Which shear strain between [110] and [001] gives GaN (zinc blende) a mean nearest-neighbour distance of 1.9426 Å, to within 0.0008 Å? This is determined by calculations with PBEsol in the unnamed code. Calculations are limited to 0, +1.5, +3 and +4.5 %.

A first calculation at 0 % yields 1.9477 Å. The value from the first run, taken at a range limit, exceeds the target. The search continues on the one open side with +1.5 %, which gives 1.9424 Å.

The target of 1.9426 Å is reached at +1.5 %, with 1.9424 Å, after two runs. An interpolation between the runs gives about +1.44 % for exactly 1.9426 Å.